Goal: find the pressure at which the minimum direct gap of ZnSe (wurtzite) reaches 2.46 eV, within 0.01 eV. Calculated with HSE06@PBE in GPAW. Structures were relaxed beforehand with a different method, PBEsol. We can compute at 0, 0.5, 1 and 2 GPa and at no other settings.

First calculation at 0 GPa gives 2.43 eV.

Too low at the first run, which sat at the edge of the settings. So we can only go one way. The next run uses 1 GPa. Result: 2.50 eV.

From a straight line through the last two results: about 0.43 GPa. Nearest setting, 0.5 GPa, gives 2.46 eV.

That is within the tolerance. We stop here.

Here are the runs in the order they were done.

| pressure (GPa) | minimum direct gap (eV) |
|---|---|
| 0 | 2.43 |
| 1 | 2.50 |
| 0.5 | 2.46 |